Among 13 crystals that contain hydrogen, a crystal is sought with a density of 4.09 g/cm³, within a tolerance of 0.30 g/cm³. The density of each candidate is calculated in turn with PBE, using VASP 6.6.1. Each candidate is listed below with its mean atomic mass, which does not need to be calculated.

| candidate | mean atomic mass (u) |
|---|---|
| Tl2H (R3m) | 137 |
| CaH (Cmcm) | 21 |
| BeGaH3 (cubic perovskite) | 16 |
| Al2H (R3m) | 18 |
| Bi2H3 (Pm-3m) | 84 |
| CaPtH2 (P6/mmm) | 59 |
| NaCuH2 (P-6m2) | 22 |
| GaH2 (fluorite) | 24 |
| PrRh3H (Pm-3m) | 90 |
| Mo3H (Im-3m) | 72 |
| TaH (R-3m) | 91 |
| K3Ta2H9 (P4/mmm) | 35 |
| HgPbH4 (F-43m) | 69 |

Among crystals that contain hydrogen, a higher mean atomic mass has in earlier results mostly gone together with a higher density. The search draws on this tendency.

The search begins with TaH, whose density is calculated to be 14.90 g/cm³.

Since the value exceeds the target, the next candidate should have a lower mean atomic mass. The choice falls on BeGaH3 (16 u), which gives 2.82 g/cm³.

Drawing a straight line through the two most recent results, the target corresponds to a mean atomic mass of approximately 24 u. The closest remaining candidate is GaH2, at 24 u, which gives 4.27 g/cm³.

This crystal is therefore the one sought, and the search ends.